Here we search 11 crystals with the hcp structure for a minimum optical phonon frequency of 35.8 cm⁻¹. The tolerance is 5.0 cm⁻¹. We calculate one candidate after the other with PBEsol in Quantum ESPRESSO. First, the bulk modulus of every candidate. Earlier calculations give these values:

| candidate | bulk modulus (GPa) |
|---|---|
| Y | 42.8 |
| Au | 175.0 |
| Fe | 326.5 |
| Hf | 115.0 |
| K | 4.1 |
| Rb | 2.9 |
| Os | 434.6 |
| Ti | 119.9 |
| Ni | 232.8 |
| Tc | 328.7 |
| Pd | 203.5 |

Among crystals with the hcp structure, a higher bulk modulus mostly goes with a higher minimum optical phonon frequency, according to earlier results. That helps us pick the next candidate. We begin with Tc and get 58.8 cm⁻¹. We are above the target. So we look for a lower bulk modulus. Fe, at 326.5 GPa, gives 249.2 cm⁻¹. For Fe, the value went the wrong way. The rule of thumb did not hold here. The bulk modulus is only part of the story, so we continue. We are above the target. So we look for a lower bulk modulus. Rb, at 2.9 GPa, gives 20.1 cm⁻¹. From the last two results, a straight line points to a bulk modulus of roughly 25.1 GPa. We take Y, with 42.8 GPa, as the closest. It gives 88.3 cm⁻¹. A linear estimate through the last two points gives a bulk modulus of about 12.1 GPa. Among the remaining crystals, K is nearest (4.1 GPa). We get 32.9 cm⁻¹. The search is over after five runs: this crystal is the one we were looking for.